Selecting among crystals that contain tin by transverse speed of sound

This section records a search among 10 crystals that contain tin for one with a transverse speed of sound of 2.35 km/s, with a tolerance of 0.07 km/s. Candidates are calculated one after another with LDA using GPAW 26.7.0.

Earlier calculations provide the mean nearest-neighbour distance of every candidate, as listed in the following table.

```json
[
  {"candidate": "SnC7", "structure": "P-43m", "mean nearest-neighbour distance (Å)": 1.691},
  {"candidate": "ScNi2Sn", "structure": "Heusler", "mean nearest-neighbour distance (Å)": 2.641},
  {"candidate": "SiSn3C4", "structure": "P-43m", "mean nearest-neighbour distance (Å)": 2.003},
  {"candidate": "Si7Sn", "structure": "P-43m", "mean nearest-neighbour distance (Å)": 2.380},
  {"candidate": "MgAgSn", "structure": "half-Heusler", "mean nearest-neighbour distance (Å)": 2.755},
  {"candidate": "Cd2SnS3", "structure": "P-3m1", "mean nearest-neighbour distance (Å)": 2.705},
  {"candidate": "BaSrZrSnO6", "structure": "F-43m", "mean nearest-neighbour distance (Å)": 2.203},
  {"candidate": "SiSn3O8", "structure": "R-3", "mean nearest-neighbour distance (Å)": 1.890},
  {"candidate": "SiGeSn2", "structure": "Pmm2", "mean nearest-neighbour distance (Å)": 2.528},
  {"candidate": "Si3Sn", "structure": "R-3m", "mean nearest-neighbour distance (Å)": 2.418}
]
```

Among crystals that contain tin, a larger mean nearest-neighbour distance has mostly gone with a lower transverse speed of sound in earlier results, and the choice of candidates is guided by this.

For ScNi2Sn, the first candidate, the transverse speed of sound comes out at 2.71 km/s.

This is too high, so the next candidate has a larger mean nearest-neighbour distance: MgAgSn, with 2.755 Å. It gives 2.03 km/s.

The last two results, taken on a straight line, point to a mean nearest-neighbour distance of about 2.701 Å. Of those still untried, Cd2SnS3 (2.705 Å) lies closest, and it gives 2.39 km/s.

The crystal sought has therefore been found, after three runs.